Tuning the band gap of SiC (wurtzite) by strain along [11-20] under uniaxial stress

This search concerned the strain along [11-20] under uniaxial stress needed for SiC (wurtzite) to reach a band gap of 3.817 eV, within 0.010 eV. The band gap was calculated with PBE0@PBE, using GPAW. The structures used here had previously been relaxed with PBEsol. Only the settings -1.5, -1, -0.5 and 0 % were available for the runs.

Starting at 0 %, the first result was 3.836 eV.

Since the first run was at the limit of the range and gave too high a value, every remaining candidate lay on one side of it. The following run used −0.5 % and returned 3.787 eV. Although the target of 3.817 eV fell between the results for the neighbouring settings −0.5 % and 0 %, both missed it by more than the tolerance. The best of them was 0 %, which gave 3.836 eV. A linear estimate put the target at about −0.19 %.